Target: a mean nearest-neighbour distance of 2.6413 Å ± 0.0010 Å for MoTeSe (P-6m2). The setting varied is biaxial strain in the (0001) plane, and each run is a rev-vdW-DF2 calculation in Quantum ESPRESSO 7.5. The available settings are limited to -2, -1, 0, +1 and +2 %.

Starting at +2 %, the value obtained is 2.6558 Å. It is known that stretching a crystal usually moves its atoms apart. As the value at this point was too high, 0 % was chosen next and returned 2.6417 Å. This meets the target within the tolerance, and the search finished after two runs.